To find a crystal with a maximum zone-centre phonon frequency without LO shift of 333.5 cm⁻¹ (within 10.0 cm⁻¹) among 11 crystals that contain chlorine, I ran PBE+D3(BJ) calculations in the unnamed code, one candidate after another. Earlier calculations already give us the mean nearest-neighbour distance for every candidate, listed here:

| candidate | mean nearest-neighbour distance (Å) |
|---|---|
| HfNCl (R-3m) | 2.3214 |
| Ti2Cd2P3Cl3 (C2/m) | 2.4858 |
| AuBiCl4 (Cmmm) | 2.6796 |
| LuTlAsCl (R3m) | 2.8225 |
| SnCl4 (C2/c) | 2.4145 |
| ZnCl2 (R-3m) | 2.4691 |
| ScCuCl4 (P2/m) | 2.4768 |
| CdHgCl4 (C2/m) | 2.6625 |
| PCl5 (P2_1/c) | 2.0767 |
| ScVCl8 (P2) | 2.2817 |
| ZnCdCl4 (C2/m) | 2.5106 |

Earlier results for crystals that contain chlorine show that those with a larger mean nearest-neighbour distance mostly have a lower maximum zone-centre phonon frequency without LO shift, and I used that to guide the choice.

First up was HfNCl, at 620.1 cm⁻¹. That is too high, so the next candidate had a larger mean nearest-neighbour distance: AuBiCl4, at 2.6796 Å. It gave 269.0 cm⁻¹. Drawing a straight line through the two latest results gives about 2.6138 Å for the mean nearest-neighbour distance. CdHgCl4, at 2.6625 Å, is the nearest of the remaining crystals, and its result was 216.9 cm⁻¹. CdHgCl4 went the wrong way, contrary to the rule of thumb, which shows that the mean nearest-neighbour distance is not the whole story. Since the result is below the target, I picked ScCuCl4, whose mean nearest-neighbour distance is smaller, at 2.4768 Å. It came out at 327.4 cm⁻¹. This crystal fits the target, so no further candidates needed checking.